Search for a specified mean nearest-neighbour distance in crystals of space group P4mm

Which of 12 crystals of space group P4mm has a mean nearest-neighbour distance of 1.712 Å, within 0.010 Å? We answer this by calculating the mean nearest-neighbour distance of one candidate after another with PBE in GPAW.

The mean atomic mass, known beforehand for all candidates, is given in the table below.

| candidate | mean atomic mass (u) |
|---|---|
| IrRuSiGe | 98.50 |
| Zn2CdAsP | 69.81 |
| CrMoO6 | 30.49 |
| Ca2Li2SbAs | 48.45 |
| MnFeNi9Pd | 62.12 |
| Sr2SnSbP2 | 79.61 |
| CoNiSi2Ge2 | 53.18 |
| Hf2Si2SeS | 87.36 |
| Ta3NbS10 | 68.31 |
| CaTiS3 | 36.83 |
| TaCoPtRu | 134.01 |
| Al3CoNiIr | 65.13 |

The choice of candidates follows a trend from earlier results for crystals of space group P4mm: a higher mean atomic mass mostly comes with a larger mean nearest-neighbour distance. The first candidate is Sr2SnSbP2, with a calculated mean nearest-neighbour distance of 2.677 Å. The value is too high. We therefore turn to CrMoO6, whose mean atomic mass is lower at 30.49 u, and obtain 1.714 Å. The search is thus complete after two runs, with this crystal as the result.